Matching a chosen volume per atom within crystals of three elements

This search goes through 12 crystals of three elements one at a time, calculating the volume per atom with PBE+D3(BJ) in CP2K, until one reaches 26.32 Å³ within 0.70 Å³. Known values of mean atomic mass for all candidates:

| candidate | mean atomic mass (u) |
|---|---|
| In2PN (P-4m2) | 68.7 |
| Al4BiSb3 (Pmm2) | 85.3 |
| AlB3N4 (P-6m2) | 14.4 |
| K8SeO3 (Pm-3m) | 36.6 |
| Al2SeS (P-6m2) | 41.2 |
| AlIn5As6 (Cm) | 87.6 |
| Cu2HN (R3m) | 35.5 |
| GaBP2 (P-4m2) | 35.6 |
| Mg4CdO5 (I4/m) | 29.0 |
| In3AsP2 (C222_1) | 80.2 |
| InBAs2 (P-4m2) | 68.9 |
| GeSn2C (P-4m2) | 80.5 |

Among crystals of three elements, a higher mean atomic mass has mostly gone with a larger volume per atom in earlier results. The search uses this as a guide. The calculation for InBAs2, the first candidate, gives 20.39 Å³. As the result is below the target, the next candidate should have a higher mean atomic mass. AlIn5As6, at 87.6 u, comes out at 27.68 Å³. Linear estimate from the last two results: a mean atomic mass of about 84.1 u. The closest remaining candidate is Al4BiSb3, at 85.3 u, which gives 29.86 Å³. Al4BiSb3 went the wrong way, contrary to the rule of thumb. Clearly mean atomic mass does not settle the matter on its own, and we carry on. As the result is above the target, the next candidate should have a lower mean atomic mass. In3AsP2, at 80.2 u, comes out at 26.75 Å³. This crystal is the one sought, and the search ends.